Target: a mean nearest-neighbour distance of 2.1584 Å ± 0.0300 Å. Candidates: 12 crystals of space group P6_3/mmc. Method: PBE, CP2K 2026.2, one candidate per run.

For each candidate the mean atomic mass is known in advance. The table gives these values.

| candidate | mean atomic mass (u) |
|---|---|
| C | 12 |
| Ba3BiN | 127 |
| Ta3C2 | 113 |
| InSn2N | 92 |
| NaCl | 29 |
| NaCuSn | 68 |
| InGe2N | 69 |
| MoP2 | 53 |
| Cr2GeC | 47 |
| InPb2N | 136 |
| LiTaS2 | 63 |
| InSi2N | 46 |

Earlier results for crystals of space group P6_3/mmc show that those with a higher mean atomic mass mostly have a larger mean nearest-neighbour distance. This guides the choice of candidates.

1. First to be calculated is LiTaS2, with 2.3257 Å.
2. Since the value lies above the target, Cr2GeC is chosen for its lower mean atomic mass of 47 u. Its result is 2.1396 Å.

That identifies the crystal in question, and the search stops here.